The pressure required for a target mean nearest-neighbour distance of NaBiO3 (R-3)

For NaBiO3 (R-3), the pressure is sought at which the mean nearest-neighbour distance comes to 2.1183 Å within 0.0020 Å. The runs use PET-MAD-S 1.6 in UPET 0.3.1. Calculations are available only at the following settings: 0, 1.5, 3, 4.5 and 6 GPa.

Starting at 3 GPa, the value comes out as 2.1278 Å.

The result is too high, and because pressure usually brings the atoms closer together, the next setting is 6 GPa. It yields 2.1104 Å.

A straight line through the last two runs reaches the target at about 4.6 GPa. The nearest available setting, 4.5 GPa, gives 2.1187 Å.

With this value inside the tolerance, the search is complete after three runs.